Using VASP 6.6.1 at the rev-vdW-DF2 level, I search 12 crystals that contain mercury for a Young's modulus of 27.9 GPa, with a tolerance of 0.7 GPa, calculating one candidate at a time. The table gives the mean nearest-neighbour distance of every candidate, as obtained in earlier calculations.

```
candidate        mean nearest-neighbour distance (Å)
HgBr (I4/mmm)                                 2.6188
HgI (I4/mmm)                                  2.7354
HgF (I4/mmm)                                  2.1871
HgS (Pnma)                                    2.4028
HgCl2 (R-3m)                                  2.7084
HgSnS2 (R3m)                                  2.6073
HgGeSe (P3m1)                                 2.7806
HgS (P3_221)                                  2.4208
HgSe (Pnma)                                   2.5475
Hg2SeS (P2_1/m)                               2.4453
Hg2ICl (I4mm)                                 2.5997
HgPbS2 (R3m)                                  2.6452
```

Since earlier results for crystals that contain mercury mostly pair a larger mean nearest-neighbour distance with a lower Young's modulus, I use the mean nearest-neighbour distance to pick which candidate to try.

I begin with HgGeSe and find a Young's modulus of 18.9 GPa. The value lies below the target, so I select Hg2ICl, with a smaller mean nearest-neighbour distance of 2.5997 Å. I find 17.5 GPa. Hg2ICl does not follow the rule of thumb, indicating that factors other than the mean nearest-neighbour distance also count. With the result below the target, I move to HgS (Pnma), whose mean nearest-neighbour distance of 2.4028 Å is smaller. The calculation gives 27.8 GPa. I find the target of 27.9 GPa met by HgS (Pnma), with 27.8 GPa, after three runs.